## Finding a crystal with a target minimum direct gap among crystals that contain sulfur

This section describes a search among 11 crystals that contain sulfur for a minimum direct gap of 3.1 eV, within a tolerance of 0.1 eV. Each candidate was calculated in turn with r2SCAN+rVV10 as implemented in VASP. The crystal structures used here had been relaxed beforehand with r2SCAN.

We list below the mean atomic mass of all candidates, which is known beforehand.

| candidate | mean atomic mass (u) |
|---|---|
| Mg5SeS4 (C2/m) | 32.87 |
| LiGaSeS (I2_12_12_1) | 46.92 |
| Sc2Ge2Te3S2 (Cm) | 75.79 |
| TlS (I4/mcm) | 118.22 |
| Pb2SeS (P4/nmm) | 131.36 |
| MoSnS4 (I-4) | 57.15 |
| Zr2As3PS12 (Pm) | 45.72 |
| LaCrS3 (R-3c) | 57.42 |
| MgZn7Se2S6 (P3m1) | 52.02 |
| Pb4TeS3 (R-3m) | 131.57 |
| Cd3Te2S (Cm) | 104.08 |

In earlier results for crystals that contain sulfur, the mean atomic mass and the minimum direct gap mostly move in opposite directions, so that a higher mean atomic mass goes with a smaller minimum direct gap. We use this to pick candidates.

1. The search begins with Zr2As3PS12. Its minimum direct gap is 1.6 eV.
2. This is too low, so the next candidate should have a lower mean atomic mass. We chose Mg5SeS4, with a mean atomic mass of 32.87 u, which gives 3.2 eV.

With this result, the crystal is identified after two runs.